For TiSiC2 (P-4m2), we look for the biaxial strain in the (110) plane that gives a mean nearest-neighbour distance of 1.940 Å, accepting a deviation of 0.001 Å. The runs are done with MACE at the MACE-MPA-0 level. Keep in mind that calculations are possible at -3, -2, -1 and 0 % and at no other settings.

We begin with 0 %, which yields 1.953 Å. Known from physics: stretching a crystal usually moves its atoms apart. With the current value too high, the search moves to -2 % and obtains 1.945 Å. From a linear estimate through the two most recent runs, the target should lie at about -3.3 %. The next run is at -3 %, the nearest available setting, and gives 1.940 Å. Since this value is within the tolerance, we stop here, after three runs.